The target is a volume per atom of 21.771 Å³ for Al2GaIn2P5 (Cm), within 0.040 Å³. The setting to vary is the biaxial strain in the (010) plane. Each run uses WC in SIESTA. The choice of setting is limited to -3, -2, -1 and 0 %.

First run: 0 %. Result: 22.604 Å³. The result is too high. Recall that stretching a crystal usually gives it more volume. We therefore try -2 % and get 22.020 Å³.

A linear estimate from the last two runs gives about -2.9 %. The closest setting we can use is -3 %. The result is 21.744 Å³. This is within the tolerance. The search ends.